Calculations with revPBE in GPAW 26.7.0 are performed on one candidate at a time to find which of 10 crystals that contain aluminium has a band gap of 2.8 eV, within 0.2 eV. As a starting point, the formation energy of each candidate, as determined in earlier calculations, is shown below.

| candidate | structure | formation energy (eV/atom) |
|---|---|---|
| Al2GaInO6 | R3 | -2.108 |
| Sc2AlInN4 | Cmmm | -0.911 |
| YAl2GaO6 | R3 | -2.567 |
| Al3InN4 | Cmmm | -0.498 |
| Al2Mo | I4/mmm | -0.093 |
| Ti6AlSiC4 | P-6m2 | -0.833 |
| ScAl2GaO6 | R3 | -2.606 |
| ScAlO3 | R3c | -3.028 |
| Al3GaSb2As2 | Cmm2 | -0.294 |
| Al2Ni | CdI2 type | -0.305 |

The choice of candidates was guided by earlier results for crystals that contain aluminium, according to which those with a higher formation energy mostly show a smaller band gap.

Calculation of ScAl2GaO6 as the first candidate yields 4.1 eV. The result lies above the target. Accordingly, Al2GaInO6, whose formation energy of -2.108 eV/atom is higher, is calculated next and gives 2.9 eV. This crystal is therefore the one that was sought, and the search was concluded after two runs.